For Si2Ge (C2/m), the biaxial strain in the (001) plane giving a minimum direct gap of 1.192 eV, to within 0.005 eV, was sought through a series of calculations with PW91 in SIESTA. The available settings were limited to -3, -1.5, 0, +1.5 and +3 %, and no runs were made at other values.

The search began at 0 %, where the calculation gave 1.155 eV. The value lay below the target. Since a single run gave no direction, a second was made at +3 %, giving 0.938 eV. The result had moved away from the target. A run on the opposite side, at -1.5 %, gave 1.176 eV. Since the previous step had not gone far enough, the next run went on to -3 %. It gave 1.189 eV. The target of 1.192 eV was thereby met within the tolerance, and the search ended after four runs.